Finding a match for a specified volume per atom among crystals of three elements

The goal was to identify which of 12 crystals of three elements has a volume per atom of 16.8 Å³ to within 0.4 Å³. For this purpose, the volume per atom was calculated with PBEsol in Quantum ESPRESSO, one candidate after another.

The table below gives the known mean atomic mass for every candidate.

\begin{tabular}{lr}
\hline
candidate & mean atomic mass (u) \\
\hline
AgNbO3 (P4/mbm) & 49.8 \\
ZrPbS (P4/nmm) & 110.2 \\
RbYO2 (R-3m) & 51.6 \\
Hf3Mo3Sn2 (R32) & 132.6 \\
Al2InP3 (Imm2) & 43.6 \\
ZrSiS (P4/nmm) & 50.5 \\
GaHO2 (Pnma) & 25.7 \\
FePd6Sb (P4/mmm) & 102.0 \\
ZnCd5Te6 (P31m) & 116.1 \\
CdAg2Sn (Pm) & 111.7 \\
LaAlO3 (C2/m) & 42.8 \\
CuInS2 (R-3m) & 60.6 \\
\hline
\end{tabular}

For crystals of three elements, a higher mean atomic mass has mostly been found alongside a larger volume per atom in earlier results, which informed the order in which candidates were examined.

We began with AgNbO3, for which the calculation yields 11.9 Å³. This is below the target, so we turned to a crystal with a higher mean atomic mass, namely CuInS2 (60.6 u), which gives 22.3 Å³. Going by a linear estimate through the last two results, the target lies at a mean atomic mass near 54.9 u. Among the remaining crystals, RbYO2 is closest with 51.6 u, and it gives 16.7 Å³. The crystal thus meets the target of 16.8 Å³ within the tolerance and is the one the search was aimed at.